# Matching a wanted mean nearest-neighbour distance among crystals of space group Pmmm

In this exercise we look among 15 crystals of space group Pmmm for one with a mean nearest-neighbour distance of 2.7221 Å, within 0.0300 Å. The mean nearest-neighbour distance is calculated for one candidate at a time with optB88-vdW in VASP. Below you find the mean atomic mass of each candidate, taken as known before the search starts.

<table>
<tr><th>candidate</th><th>mean atomic mass (u)</th></tr>
<tr><td>ZnSnB4</td><td>38</td></tr>
<tr><td>Ti2SiGe</td><td>49</td></tr>
<tr><td>FeNiPt2</td><td>126</td></tr>
<tr><td>AlCuAgPt</td><td>98</td></tr>
<tr><td>TaW2Mo</td><td>161</td></tr>
<tr><td>Al4CoNi2Ir</td><td>60</td></tr>
<tr><td>TaVW2</td><td>150</td></tr>
<tr><td>Cu3TeC</td><td>66</td></tr>
<tr><td>Cu3GeTe</td><td>78</td></tr>
<tr><td>ZrTaSiGe</td><td>93</td></tr>
<tr><td>Al4CoNi2Cu</td><td>43</td></tr>
<tr><td>CoNiPt2</td><td>127</td></tr>
<tr><td>Cu3SiTe</td><td>69</td></tr>
<tr><td>TiTaW2</td><td>149</td></tr>
<tr><td>NiPdPt2</td><td>139</td></tr>
</table>

The choice of candidates is guided by earlier results for crystals of space group Pmmm, in which a higher mean atomic mass mostly comes with a larger mean nearest-neighbour distance.

We start with TaW2Mo, whose mean nearest-neighbour distance comes out as 2.7696 Å. Since we are above the target, the next candidate should have a lower mean atomic mass. We choose TaVW2, whose mean atomic mass is 150 u, and get 2.7429 Å. This is the crystal we wanted, found after two runs.